Here the task is to find the biaxial strain in the (001) plane that brings the mean nearest-neighbour distance of ZrTiTa2Ir4Si4 (Pm) to 2.4844 Å, with a tolerance of 0.0020 Å. The runs are done with PET-OMAD-S in UPET 0.3.1. Keep in mind that the only settings I am able to compute are -3, -2, -1 and 0 %.

To start, I take 0 % and get 2.4896 Å. So far the result is too high, and I know that stretching a crystal usually moves its atoms apart. That points me to -2 %. It gives 2.4720 Å.

Drawing a straight line through the last two results, I expect the target near -0.6 %. I take the closest available setting, -1 %, and get 2.4808 Å. The target 2.4844 Å lies between the results for -1 % and 0 %, which are neighbouring settings, but neither is close enough. The nearer of the two is -1 %, with 2.4808 Å. A straight line between them would reach the target at about -0.6 %.